The question is which of 8 crystals of space group P6_3mc has a band gap of 4.9 eV, within 0.2 eV. It is answered by calculating the band gap of the candidates one by one, with PBE+D4 in VASP. The structures were not relaxed in these calculations. They had already been relaxed with PBE.

The following table lists the mean atomic mass of each candidate, which is already known.

```
candidate  mean atomic mass (u)
Al2GaN3                   27.62
CdO                       64.20
CuO                       39.77
AsH4F                     16.33
ZnS                       48.72
ZnO                       40.69
MgO                       20.15
H4NF                       6.17
```

For crystals of space group P6_3mc, the mean atomic mass and the band gap have mostly moved in opposite directions in earlier results: a higher mean atomic mass went with a smaller band gap. The next candidate is chosen on this basis. The calculation is first made for ZnO, giving 0.7 eV. The value is too low. The next candidate is therefore H4NF, whose mean atomic mass of 6.17 u is lower, and 5.9 eV is found for it. The next candidate is chosen with a straight line through the last two results, which meets the target at a mean atomic mass of about 12.81 u. This is closest to AsH4F (16.33 u), which gives 4.9 eV. With this crystal the target is reached, so no further candidates need to be calculated.